Which of 13 crystals of three elements has a band gap of 3.44 eV, within 0.10 eV? We calculate the band gap for one candidate at a time, with HSE03 in VASP 6.6.1. All structures are first relaxed with PBE. Only then do we compute the values.

The table gives the known mean atomic mass of each candidate.

| candidate | structure | mean atomic mass (u) |
|---|---|---|
| Al4As3P | Cm | 45 |
| SiGe3O8 | P2/m | 31 |
| ScAl3N4 | Pm-3m | 23 |
| Pb2SeS | Pmm2 | 131 |
| InAuSb2 | P3m1 | 139 |
| BaTi2O5 | C2/m | 39 |
| Si2GeN4 | P2_1/m | 26 |
| ZrTiSe4 | Cmmm | 76 |
| TaNbTe8 | P422 | 129 |
| SrMg2Sb2 | P-3m1 | 76 |
| Al3InAs4 | P-43m | 62 |
| HfTiO4 | I-4m2 | 48 |
| Hf5GeN8 | Pm | 77 |

For crystals of three elements, earlier results link the two properties: when the mean atomic mass is higher, the band gap is mostly smaller. We choose candidates with this in mind. The search begins with BaTi2O5, at a band gap of 2.99 eV. This is too low. So we pick a crystal with a lower mean atomic mass: Si2GeN4, with 26 u. It gives 4.78 eV. A straight line through the last two results puts the target at a mean atomic mass of about 36 u. SiGe3O8 comes nearest among those left, with 31 u. It gives 3.48 eV. That matches the target of 3.44 eV, and we stop here after three runs.